The aim is to find the strain along [0001] under uniaxial stress at which TaWN2 (P3m1) has a mean nearest-neighbour distance of 1.978 Å, within 0.002 Å. Method: PBE in VASP. The search is limited to -2, -1, 0, +1 and +2 %, as runs at other settings are not possible.

Starting at -2 % gives 1.963 Å. So far the result is too low. Because stretching a crystal usually moves its atoms apart, the search moves to 0 %, which gives 1.978 Å. This is within the tolerance of the target, so the search ends.